Sought: the pressure at which the minimum direct gap of In5Cl9 (R-3c) reaches 2.368 eV, within 0.050 eV. This is answered by calculations with vdW-DF2 in SIESTA 5.4.2. Relaxation of the structures was done earlier, with PBEsol, a different method. Runs can be performed at the following settings only: 0, 1.5, 3 and 6 GPa.

At 0 GPa, the first result is 2.722 eV.

The result from the first run, made at one end of the settings, is too high. The search is thus confined to one side, and 3 GPa follows. The value obtained is 2.468 eV.

The direction was right, the step too short. The next run, at 6 GPa, gives 2.224 eV.

The search ends without a match. Between 3 GPa and 6 GPa, which are adjacent settings, the target of 2.368 eV is crossed, but neither result is within the tolerance. Closest: 3 GPa, giving 2.468 eV. By linear interpolation, the target would be reached at about 4.2 GPa.

All runs described above are listed below in the order in which they were made.

```
pressure (GPa)	minimum direct gap (eV)
0	2.722
3	2.468
6	2.224
```